**Finding the share of Si replaced by Ge that gives SiO2 (P6_3/mmc) a target formation energy**

At what share of Si replaced by Ge does the formation energy of SiO2 (P6_3/mmc) reach -2.0673 eV/atom, to within 0.0600 eV/atom? This is answered with a series of PBEsol calculations in GPAW. Only the settings 0, 25, 50, 75 and 100 % are available for runs in this workflow.

At 75 %, the initial run yields -1.7784 eV/atom. The result exceeds the target. To establish the direction, a further run is made at 25 %, returning -2.4190 eV/atom.

The last two runs, joined by a straight line, point to about 52 %. Running at the nearest available setting, 50 %, gives -2.1049 eV/atom. With this value inside the tolerance, the workflow finishes.